Which strain along [001] under uniaxial stress brings the transverse strain of MgAl4CuO8 (F-43m) to -0.52 %? We accept anything within 0.07 %. To find out, we run MACE-MPA-0 in MACE 0.3.16. The catch is that runs exist for -2, -1, +1 and +2 % and for nothing in between.

At -1 %, the first run gives 0.37 %. Right now we are too high. From physics, a crystal that is stretched in one direction usually shrinks across it. So the next run should use +1 %. That run gives -0.36 %. We moved toward the target but stopped short. The next run is at +2 %, further on. That gives -0.70 %. Look at +1 % and +2 %, which sit next to each other. The target -0.52 % falls between their results. But neither one is close enough. Of the two, +1 % comes closest, at -0.36 %. Drawing a line between them, we would hit the target near +1.5 %.